We search 13 crystals of three elements for a density of 3.20 g/cm³, within 0.30 g/cm³. Each candidate needs its own calculation. These use MACE-MPA-0 in MACE 0.3.16.

The table below lists the candidates with their known mean atomic mass.

| candidate | structure | mean atomic mass (u) |
|---|---|---|
| LiCoF4 | P2_1/c | 23.64 |
| Ta3Nb3Sn2 | Pmm2 | 132.37 |
| KTaO3 | Cmcm | 53.61 |
| Ni4SiGe3 | Pm | 60.09 |
| NbNi2Si2 | I4/mmm | 53.29 |
| Al2SbAs | Pmn2_1 | 62.66 |
| CsCdBr3 | cubic perovskite | 97.01 |
| Na5InSe4 | P2_1/m | 54.57 |
| Pd3Pt3Sb2 | I-4m2 | 143.50 |
| MnFeSi4 | I422 | 37.19 |
| NiPdSi2 | P2_1/m | 55.32 |
| Lu3TaO7 | Cmcm | 74.35 |
| InBiH6 | Fm-3m | 41.23 |

Among crystals of three elements, a higher mean atomic mass mostly goes with a higher density. This is known from earlier results. It guides the choice of candidates.

The first calculation is for InBiH6. It gives 4.18 g/cm³.

This is too high. So we pick a crystal with a lower mean atomic mass: MnFeSi4, with 37.19 u. It gives 4.92 g/cm³.

The result for MnFeSi4 moved away from the target. This goes against the rule of thumb. So the mean atomic mass is not all that counts. We continue the search. We are above the target. Next is LiCoF4, with a lower mean atomic mass of 23.64 u. Its result is 3.36 g/cm³.

The tolerance is met. We have found the crystal we were looking for.